I searched for the number of layers that gives ZnCd3Se4 (I-42m) a minimum direct gap of 1.9 eV, accepting a deviation of 0.1 eV. All runs used rVV10 with VASP 6.6.1. The geometries used here come from an earlier relaxation with PBE+D3(BJ). Please keep in mind that only 1, 2, 3 and 5 layers can be computed. Intermediate settings are not accessible.

At 3 layers, the calculation gives 1.0 eV. Because the result is too low and the trend is not yet known, I ran a second calculation at 1 layer. The result was 1.9 eV. This lies within the tolerance, so the search ends here.